Question: which pressure gives GaCuO2 (R-3m) a heat capacity at 300 K of 18.83 J/(K·mol of atoms), to within 0.06 J/(K·mol of atoms)? Runs with UPET at the PET-OMAD-S level settle it. We can run at 0, 5, 10, 15 and 20 GPa and at no other setting.

The first run, at 10 GPa, gives 18.94 J/(K·mol of atoms). That is too high, and one run does not show which way to go, so a second run follows at 20 GPa. It gives 18.38 J/(K·mol of atoms). With the target between the values at 10 GPa and 20 GPa, a run at 15 GPa follows, giving 18.65 J/(K·mol of atoms). The search ends without a match. The target, 18.83 J/(K·mol of atoms), lies between the results for the neighbouring settings 10 GPa and 15 GPa, yet both miss it by more than the tolerance. 10 GPa comes closest, at 18.94 J/(K·mol of atoms). Linear interpolation puts the target near 11.9 GPa.